Aim of these runs: find the biaxial strain in the (0001) plane at which the density of ZrHfSe4 (P-3m1) comes to 6.446 g/cm³ within 0.010 g/cm³. Method: PBE+D3(BJ), program: GPAW. The settings available to me are 0, +0.75, +1.5 and +2.25 %, and no others.

First run at 0 %: 6.680 g/cm³.
The last result is too high, and stretching a crystal usually lowers its density. I therefore chose +1.5 % as the next setting. Result: 6.524 g/cm³.
A straight line through the last two runs reaches the target at about +2.25 %. The nearest available setting is +2.25 %, which gives 6.450 g/cm³.
Close enough to 6.446 g/cm³. I stop the search after three runs.